**Search over strain along [010] under uniaxial stress for a specified density of ZrHf2TaO8 (Amm2)**

This entry records a search for the strain along [010] under uniaxial stress at which ZrHf2TaO8 (Amm2) has a density of 9.713 g/cm³, to within 0.006 g/cm³. All runs use PBEsol in the unnamed code. The accessible settings are limited to -4.5, -3, -1.5 and 0 %, and the answer is therefore confined to these values.

The initial run at -3 % returned 9.754 g/cm³.

Given that stretching a crystal usually lowers its density, a value that is too high indicates on which side the next setting should lie. Accordingly, 0 % was chosen and gave 9.677 g/cm³.

According to a linear estimate based on the last two runs, the target lies at about -1.4 %. The nearest possible setting is -1.5 %, and it gave 9.717 g/cm³.

This result falls within the accepted tolerance around the target of 9.713 g/cm³. No further setting was tested.